The task in this exercise is to find the biaxial strain in its plane that brings the mean nearest-neighbour distance of W3Se2S4 (single layer) to 2.431 Å, to within 0.001 Å, using GFN1-xTB as implemented in tblite 0.8.0. Calculations are available only at the following settings: -1.2, 0, +1.2 and +2.4 %.

Starting at 0 %, the calculation yields 2.439 Å.

The value so far is too high. Because stretching a crystal usually moves its atoms apart, the next setting should lie on the side this indicates, so we try -1.2 %. It gives 2.431 Å.

This is within the tolerance, so the search ends.